**Finding the strain along [0001] under uniaxial stress at which NaNbO3 (R3c) reaches a target transverse strain**

The question here is at which strain along [0001] under uniaxial stress the transverse strain of NaNbO3 (R3c) reaches -0.39 %, within 0.04 %. Calculations with SevenNet-0 in SevenNet 0.13.0 are used to answer it. Only the settings -1.5, -0.75, +0.75 and +1.5 % were available for the runs.

The first run, at +0.75 %, gives -0.18 %.

It is known that a crystal that is stretched in one direction usually shrinks across it. With the present value too high, the next run therefore uses +1.5 %, which yields -0.37 %.

With this value inside the tolerance, the search is complete after two runs.